Task: find the share of Ga replaced by Al at which Ga3As2P (P3m1) has a lattice parameter c of 9.8559 Å (tolerance 0.0030 Å). Calculations are run with PBE in GPAW. Runs are possible only at the following settings: 0, 33.3, 66.7, 77.8 and 100 %.

A first run at 100 % gives 9.8030 Å. 77.8 % was chosen next, because the first run, made at one end of the range, had given a value that was too low and left settings on only one side. It gave 9.8165 Å. A straight line through the last two runs reaches the target at about 13 %. The nearest available setting, 0 %, gives 9.8565 Å. The value is within the tolerance, and the search was stopped here, after three runs.